The mean nearest-neighbour distance of Ca2PI (R-3m) depends on the biaxial strain in the (11-20) plane. The aim is a value of 2.93 Å, within 0.01 Å. The runs use PET-OMat-S+D3(BJ) in UPET 0.3.1. Calculations are available only at -2.4, -1.6, -0.8 and 0 %.

A first calculation at 0 % yields 2.95 Å.

A result that is too high calls for a change of setting. The change is chosen because stretching a crystal usually moves its atoms apart. -1.6 % is taken next. It yields 2.91 Å.

By a straight line through the last two results, the target lies at about -0.80 %. Of the available settings, -0.8 % is nearest. It yields 2.93 Å.

The result matches the target of 2.93 Å within the tolerance. No further run is needed.